Which of 10 crystals that contain aluminium has a minimum direct gap of 3.58 eV, within 0.10 eV? The minimum direct gap is calculated for one candidate at a time, with r2SCAN in VASP. Earlier calculations provide the volume per atom of all candidates. They are collected in the table below.

```
candidate  structure  volume per atom (Å³)
TiMnAlPt       F-43m                 13.61
AlO           I4/mmm                 12.73
AlB2As3         P3m1                 16.64
CaZrAl2O6     P4/mmm                  9.72
Al2GaInO6         R3                  9.78
Al3AsP2           Cm                 21.25
YAlIn2O6          R3                 12.05
AlInSbAs        P3m1                 28.75
Al7InN8        P-3m1                  9.02
Al5GaAs6          Cm                 22.85
```

Among crystals that contain aluminium, a larger volume per atom mostly goes with a smaller minimum direct gap, according to earlier results. The search made use of this.

The search begins with AlInSbAs, which gives 0.33 eV.

The result is below the target. So the next candidate has a smaller volume per atom: TiMnAlPt, at 13.61 Å³. It gives 0.68 eV.

This lies below the target. A smaller volume per atom is needed. Al7InN8 has 9.02 Å³ and gives 4.53 eV.

A straight line through the last two results puts the target at a volume per atom of about 10.15 Å³. Of the remaining candidates, Al2GaInO6 comes nearest, with 9.78 Å³. It gives 4.16 eV.

The result is above the target. So the next candidate has a larger volume per atom: AlO, at 12.73 Å³. It gives 3.57 eV.

This crystal is therefore the one sought.